Which of 9 crystals of four elements has a formation energy of -1.1198 eV/atom, within 0.0700 eV/atom? We calculate the formation energy with r2SCAN in VASP 6.6.1, one candidate after another.

The following table shows the mean nearest-neighbour distance of each candidate, taken from earlier calculations.

```
candidate,mean nearest-neighbour distance (Å)
In2CdGeSb4 (I-42m),2.73
Mg3Zn3Se4O2 (R32),2.27
Li4Al3GaO8 (P1),1.82
TaNbVC3 (P3m1),2.17
SiGeSn4As8 (Pm),2.50
YSc3AlN5 (Cm),2.17
Al2CdSnO6 (P-6m2),1.99
Mg2Zn3Se4S (R3m),2.44
Cu4SiSnTe6 (Cm),2.57
```

The choice follows a trend from earlier results for crystals of four elements: where the mean nearest-neighbour distance is larger, the formation energy is mostly higher as well.

For the first candidate, YSc3AlN5, the calculation yields -1.8950 eV/atom.

This is too low, so we turn to a crystal with a larger mean nearest-neighbour distance: Mg2Zn3Se4S, with 2.44 Å, which gives -1.1193 eV/atom.

The result matches the target within the tolerance, which identifies this crystal as the one sought.